We want to find the strain along [110] under uniaxial stress at which ZrHf2NbO8 (P-4m2) has a density of 8.164 g/cm³, give or take 0.007 g/cm³. To get there, we run MACE-MPA-0 in MACE. Keep in mind that the choices are -1.5, -0.75, 0, +0.75 and +1.5 %. We can't do a run at any other setting.

The first run, at 0 %, gives 8.201 g/cm³. We know that stretching a crystal usually lowers its density. With the current value too high, the sensible next step is +1.5 %, and that gives 8.133 g/cm³. The linear estimate from the last two runs puts the target at about +0.82 %. At +0.75 %, the nearest option, we get 8.168 g/cm³. This result meets the target within the tolerance, and with three runs made, we're finished.